Strain along [100] under uniaxial stress as a means to set the transverse strain of Sr2TiSnO6 (I4/m)

This section finds the strain along [100] under uniaxial stress at which Sr2TiSnO6 (I4/m) has a transverse strain of 0.430 %, within 0.040 %. The runs use PBEsol in the unnamed plane-wave code. Values can be obtained at -1.6, -0.8, +0.8 and +1.6 %, but not in between.

The search starts at -0.8 %. This gives 0.205 %.

The result so far is too low. Since a crystal that is stretched in one direction usually shrinks across it, the next setting is -1.6 %. It gives 0.415 %.

With this, the target is reached. Two runs were needed in total.